The task: find, among 11 crystals that contain aluminium, a crystal whose formation energy is −2.46 eV/atom within 0.05 eV/atom. We run mBEEF in VASP, one candidate at a time. Earlier calculations provide the mean nearest-neighbour distance for every candidate, listed in the following table.

```
candidate,structure,mean nearest-neighbour distance (Å)
Li2Al2SeS3,C2,2.312
Al4Ni3Ru,P4/mmm,2.487
LiAlS2,P6_3/mmc,2.272
Al2CdTe4,P-42m,2.673
Ta2Al3Ir,P6_3/mmc,2.597
HfAlIrRu,F-43m,2.682
NbAl3Mo4,P4/mmm,2.619
Al5Ag,Pmmm,2.818
AlNi4Ge3,Im-3m,2.501
AlAgS2,P6_3/mmc,2.371
SrAl2SnO6,P4/mmm,1.986
```

Earlier results for crystals that contain aluminium show that those with a larger mean nearest-neighbour distance mostly have a higher formation energy. We use this to choose the next candidate. For LiAlS2, the first candidate, the formation energy is −1.21 eV/atom. That is too high, so the next pick has a smaller mean nearest-neighbour distance: SrAl2SnO6, at 1.986 Å. It gives −2.48 eV/atom. That matches the target −2.46 eV/atom within the tolerance, so this is the crystal we wanted.